The question is simple to state: what pressure gives WTeS (R3m) a density of 8.98 g/cm³, to within 0.02 g/cm³? Calculations with rev-vdW-DF2 in VASP 6.6.1 provide the answer. For this question, I am limited to 0, 0.5, 1 and 2 GPa.

I begin at 0 GPa, which gives 8.88 g/cm³.
My result is too low at this point. Since pressure raises the density, the next setting should be 1 GPa. It gives 9.07 g/cm³.
The linear estimate from the last two runs puts the target at about 0.53 GPa. The nearest setting I can use is 0.5 GPa, and there I get 8.98 g/cm³.
This result lies within the tolerance of the target value, so no further run is needed.